For La3YO6 (P3m1), the biaxial strain in the (0001) plane is varied until the density reaches 6.34 g/cm³ within 0.01 g/cm³, with each run calculated by PET-MAD-S 1.6 in UPET 0.3.1. The choice is limited to -0.5, 0, +0.5 and +1 %, because runs were possible only at these settings.

A first run at -0.5 % results in 6.43 g/cm³. Up to this point the value was too high. It is known that stretching a crystal usually lowers its density, so the search moved to 0 % and obtained 6.40 g/cm³. The last two runs give a linear estimate of about +1.00 %. The nearest setting to this is +1 %, where the result is 6.34 g/cm³. This meets the target within the tolerance, which ended the search.